# The biaxial strain in the (110) plane needed for a target mean nearest-neighbour distance in GaSb (zinc blende)

Goal: find the biaxial strain in the (110) plane that brings the mean nearest-neighbour distance of GaSb (zinc blende) to 2.630 Å, give or take 0.001 Å. Method: PBEsol, code: Quantum ESPRESSO 7.5. Only -0.75, 0, +0.75 and +1.5 % are available as settings for a run.

At 0 % the result is 2.645 Å. The current result is too high. It helps to recall that stretching a crystal usually moves its atoms apart. Following that, we moved to -0.75 %, with a result of 2.631 Å. That is within the tolerance, so the search ends here.